The aim is to find the biaxial strain in the (001) plane for which V2Cd2O7 (C2/m) has a minimum direct gap of 2.788 eV, to within 0.010 eV. Calculations with r2SCAN, carried out in GPAW, serve this purpose. Only the settings -3.6, -2.4, -1.2 and 0 % are accessible to calculation.

The search begins at 0 %, where the result is 3.036 eV. At the limit of the range the value obtained was higher than required. The search therefore moves inward to -1.2 %, for which the calculation gives 2.983 eV. The last run approached the target but did not reach it. Continuing in the same direction, a calculation at -2.4 % returns 2.893 eV. Drawing a straight line through the two most recent runs gives an estimate of about -3.8 %. Of the available settings, -3.6 % lies nearest, and the run there gives 2.794 eV. The target is thereby reached within the tolerance, and the search closes after four runs.